Finding the pressure that sets the shortest interatomic distance of Ge2Sb2Te5 (Cm)

Goal: the pressure where Ge2Sb2Te5 (Cm)'s shortest interatomic distance comes to 2.759 Å, within 0.001 Å. Calculations are done with PBEsol in the unnamed code. Runs are possible only at 0, 0.3, 0.7 and 1.5 GPa.

We begin at 0 GPa and get 2.745 Å.
Run one used an end setting and came out too low. That leaves settings on one side only. Next is 0.3 GPa, which gives 2.748 Å.
A straight line through the last two runs reaches the target at about 1.40 GPa. The nearest available setting is 1.5 GPa. It gives 2.759 Å.
This meets the target 2.759 Å. No further runs are needed.